Among 13 crystals that contain calcium, I searched for a volume per atom of 11.34 Å³ within 0.60 Å³, running LDA in GPAW for one candidate at a time.

For guidance, the known mean atomic mass of every candidate is listed below.

```
candidate                   mean atomic mass (u)
Ca2MgCd3Sb4 (Cm)                           92.87
CaWO4 (I4_1/a)                             47.99
CsCaCl3 (cubic perovskite)                 55.87
BaCaZr2O6 (P4/mmm)                         45.59
CaZn2As2 (P-3m1)                           64.14
Ca2TiSnO6 (I4/m)                           34.27
Ba2CaPbO (P4/mmm)                         107.59
CaAl2C2 (P-3m1)                            23.61
BaCaSn2O6 (P4/mmm)                         51.08
BaCaHf2O6 (Amm2)                           63.04
CaTlCl3 (cubic perovskite)                 70.16
Ca3CdHg2 (P-3m1)                          105.64
CaPt2P2 (I4/mmm)                           98.44
```

In crystals that contain calcium, the mean atomic mass and volume per atom have mostly moved together in earlier results: a higher mean atomic mass, a larger volume per atom. That is used to pick the next candidate.

First candidate: Ca2MgCd3Sb4, with a volume per atom of 26.60 Å³. Too high, so next a crystal with a lower mean atomic mass: Ca2TiSnO6 (34.27 u), which gives 11.42 Å³. This crystal meets the target within the tolerance. Total: two runs.